**Pressure needed for a given volume per atom in CsAgO (I4/mmm)**

The aim is to find the pressure at which CsAgO (I4/mmm) has a volume per atom of 23.55 Å³, within 0.20 Å³. Method: PBE+D3(BJ) in SIESTA 5.4.2. The available settings are 0, 2, 4 and 6 GPa, and no others can be run.

The first run, at 0 GPa, gives 26.83 Å³.

The current value is too high. It is known that pressure lowers the volume per atom. This points to 2 GPa, and the run there gives 25.04 Å³.

By a straight line through the last two points, the target lies at about 3.7 GPa. 4 GPa is the nearest setting and gives 23.64 Å³.

This is within the tolerance of the target, so the search ends.